Calculations with PBEsol in GPAW 26.7.0 were used to determine at which biaxial strain in its plane the band gap of ZrHf4Se10 (single layer) comes to 0.904 eV, within 0.030 eV. Runs are available at 0, +1.2, +2.4 and +4.8 % and at no other settings, which means the setting in question can only be one of these.

The search begins at 0 %, where the result is 0.381 eV. With the first run placed at an extreme setting and its result too low, the remaining choices all lay on one side of it. The search therefore continued with +1.2 %, and the result there was 0.533 eV. Drawing a straight line through the two most recent points puts the target at roughly +4.1 %, and the run at +4.8 %, the nearest available setting, yields 0.919 eV. This lies within the tolerance, so the search ends here after three runs.